This search determined the biaxial strain in the (0001) plane at which the Fermi velocity of BaAlGe (P-6m2) equalled 4.953 ×10⁵ m/s within 0.004 ×10⁵ m/s, using r2SCAN in VASP. The runs were restricted to the following settings: 0, +0.75, +1.5 and +2.25 %.

A first calculation at 0 % yielded 4.865 ×10⁵ m/s.

The first run, at an extreme setting, had fallen short of the target. With only one direction open, +1.5 % came next. Its result was 4.913 ×10⁵ m/s.

A straight line through the last two runs reached the target at about +2.75 %. The nearest available setting, +2.25 %, gave 4.953 ×10⁵ m/s.

At +2.25 % the value of 4.953 ×10⁵ m/s met the target, and the search ended after three runs.